### Biaxial strain in its plane as a control on the electron affinity of Al2BN3 (single layer)

We ask at which biaxial strain in its plane the electron affinity of Al2BN3 (single layer) reaches 1.968 eV, within 0.010 eV, and answer with PBEsol calculations in VASP. Runs are available at -2, -1, 0, +1 and +2 % and at no other setting.

The first run, at 0 %, gives 2.095 eV.
Too high so far. Lacking a direction from a single run, we calculate at +2 % and obtain 2.254 eV.
The last two runs define a straight line that hits the target at about -1.6 %. We calculate at the nearest available setting, -2 %, which gives 1.967 eV.
That meets the target of 1.968 eV within the tolerance, and the search stops after three runs.